# Setting the volume per atom of MgZn3Cd3Se7 (R3m) by biaxial strain in the (0001) plane

At which biaxial strain in the (0001) plane does the volume per atom of MgZn3Cd3Se7 (R3m) reach 24.948 Å³, within 0.060 Å³? Calculations with LDA in SIESTA are used to find out. For this, the options are 0, +1.5, +3 and +4.5 %, with nothing outside that list.

The first run, at +1.5 %, gives 25.346 Å³. 0 % comes next, because the value is too high and stretching a crystal usually gives it more volume. This run gives 24.927 Å³. Close enough to 24.948 Å³, so no further runs are needed.